Among 10 crystals that contain sulfur, the search looks for a band gap of 1.8 eV, allowing 0.1 eV. Each candidate is calculated separately with MS1 in VASP 6.6.1. The geometries had been relaxed with HSE06 before the present calculations.

The candidates and their known mean atomic masses:

```
candidate     structure  mean atomic mass (u)
Mg2Zn2SeS3          R3m                    44
Na2HgSnTe2S2       Fmm2                    86
Zn2Cd2SeS3          R3m                    66
BeAg2SiS4            C2                    48
BeAg2SiS4           I-4                    48
GaCuS2            I-42d                    49
Zn2Hg2SeS3          R3m                    88
TiCu2HgS4         I-42m                    63
BeAg2SiS4            P1                    48
AlCu2BS4            I-4                    37
```

The choice of the next candidate follows a trend from earlier results for crystals that contain sulfur: where the mean atomic mass is higher, the band gap is mostly smaller.

The first candidate is Na2HgSnTe2S2. Its band gap comes out as 0.3 eV.

The result falls short of the target. Next comes GaCuS2, whose mean atomic mass is lower at 49 u. Result: 1.2 eV.

The value is too low. The candidate AlCu2BS4 has a lower mean atomic mass, 37 u, and its result is 2.2 eV.

A straight line through the last two results puts the target at a mean atomic mass of about 42 u. Of the remaining candidates, Mg2Zn2SeS3 comes nearest (44 u) and gives 2.3 eV.

With Mg2Zn2SeS3, the value moved away from the target instead of toward it. The mean atomic mass is only a rough guide. The search proceeds. Since the value is above the target, the search moves to a higher mean atomic mass. BeAg2SiS4 (C2), at 48 u, yields 1.8 eV.

The search ends with this crystal.